Which biaxial strain in the (10-10) plane gives MgZnSeS (R3m) a mean nearest-neighbour distance of 2.366 Å, to within 0.001 Å? Runs with PBEsol in GPAW settle the question. You can run the calculation only at -2, -1, 0, +1 and +2 %.

The first run, at 0 %, gives 2.383 Å.

So far the result is too high. We know that stretching a crystal usually moves its atoms apart. This tells us which side to search, and the next run uses -2 %, which gives 2.366 Å.

This lies within the tolerance, so the search stops.